# AlGa3In3Sb7 (R3m): adjusting strain along [0001] under uniaxial stress to reach a given mean nearest-neighbour distance

The question is which strain along [0001] under uniaxial stress gives AlGa3In3Sb7 (R3m) a mean nearest-neighbour distance of 2.736 Å, allowing a deviation of 0.002 Å. I answer it with VASP, at the LAK level. For this question I am restricted to runs at -3, -2, -1 and 0 %.

At 0 % the result is 2.751 Å.

The value so far is too high. Since stretching a crystal usually moves its atoms apart, I move to −1 %, which gives 2.742 Å.

A linear estimate from the last two runs puts the target near −1.7 %. I run at −2 %, the closest available setting, and get 2.733 Å.

I end the search without a match. Between −2 % and −1 %, two neighbouring settings, the result passes 2.736 Å, yet both fall outside the tolerance. Of the two, −2 % comes closest with 2.733 Å. Interpolating linearly, I place the target at about −1.7 %.

For reference, here are all the runs described so far, in the order they were made.

```json
[
  {"strain (%)": 0, "mean nearest-neighbour distance (Å)": 2.751},
  {"strain (%)": -1, "mean nearest-neighbour distance (Å)": 2.742},
  {"strain (%)": -2, "mean nearest-neighbour distance (Å)": 2.733}
]
```